Search among crystals of space group I-4 for a target formation energy

Among 10 crystals of space group I-4, we looked for a formation energy of -0.349 eV/atom to within 0.020 eV/atom, calculating one candidate at a time with AM05 in VASP.

Each candidate's mean atomic mass was available before the search:

```
candidate  mean atomic mass (u)
GaInHgTe4                   128
Ga2CdS4                      54
AlGaAu2S4                    77
Ga2CdSe4                     81
Ga4Ge2SeS                    67
AlGaAg2S4                    55
Ga2CdTe4                    109
InPS4                        46
Na2AlGaS4                    34
ScPS4                        34
```

Earlier results had shown that, for crystals of space group I-4, the mean atomic mass and formation energy mostly rise together, a higher mean atomic mass going with a higher formation energy. This informed the choice. First calculated was Ga2CdSe4, with a formation energy of -0.606 eV/atom. Too low. The next candidate, Ga2CdTe4, had a higher mean atomic mass of 109 u and came out at -0.347 eV/atom. So this was the crystal in question, found after two runs.